### Strain along [010] under uniaxial stress and the mean nearest-neighbour distance of CeSi (Pnma)

The aim was to find the strain along [010] under uniaxial stress that brings the mean nearest-neighbour distance of CeSi (Pnma) to 2.7507 Å, within 0.0010 Å. I calculated it with CHGNet 0.3.0 in the chgnet package. Calculations are possible at -3, -2, -1 and 0 % only, and at no other setting.

My first run was at −2 %, and the result is 2.7435 Å. So far the value is too low. Since stretching a crystal usually moves its atoms apart, I moved to 0 %, which gives 2.7592 Å.

Drawing a straight line through the last two points puts the target at about −1.1 %. At −1 %, the closest available setting, the result is 2.7514 Å. The run at −1 % gives 2.7514 Å and meets the target of 2.7507 Å, after three runs.